The target is a band gap of 0.35 eV for ZnSiS3 (R3c), within 0.01 eV, and the setting to find is the strain along [0001] under uniaxial stress. The runs used PBE+D3 in SIESTA. These values rest on structures relaxed with PBE. Settings other than -1, 0, +1 and +2 % cannot be run.

The first setting is 0 %. The result is 0.43 eV. The value is too high. With only one run the direction is unknown, so I tried +2 %, which gives 0.27 eV. A straight line through the last two runs reaches the target at about +1.0 %. The nearest available setting is +1 %, which gives 0.35 eV. That is close enough to 0.35 eV, so no further runs are needed.